# Setting the strain normal to the plane of MoSe2 (P6_3/mmc) through the choice of biaxial strain in the (0001) plane

Task: find the biaxial strain in the (0001) plane at which MoSe2 (P6_3/mmc) has a strain normal to the plane of 0.8 % ± 0.1 %, using PBE+D3(BJ) in VASP. Runs can be done only at -2, -1, +1 and +2 %.

The first run, at −1 %, gives 0.4 %. The current result is too low. Because a crystal that is stretched in a plane usually gets thinner across it, the step goes to −2 %. It gives 0.9 %.

That meets the target 0.8 % within the tolerance. Search complete after two runs. Between the runs, interpolation gives about −1.80 % for a value of exactly 0.8 %.